# Tuning the density of BaBiO3 (C2/m) by strain along [001] under uniaxial stress

For BaBiO3 (C2/m), the strain along [001] under uniaxial stress is sought at which the density equals 7.849 g/cm³ to within 0.006 g/cm³. The calculations employ PBEsol and were run in GPAW. The runs are restricted to 0, +1.5, +3 and +4.5 %, and no other settings are available.

The initial run was made at 0 % and produced 7.976 g/cm³. The value obtained so far is too high. Since stretching a crystal usually lowers its density, the next run was made at +3 %, which gives 7.893 g/cm³. A linear estimate from the last two results places the target at about +4.6 %. The run was made at +4.5 %, the closest setting available, and yielded 7.846 g/cm³. The search is therefore complete, having required three runs in total.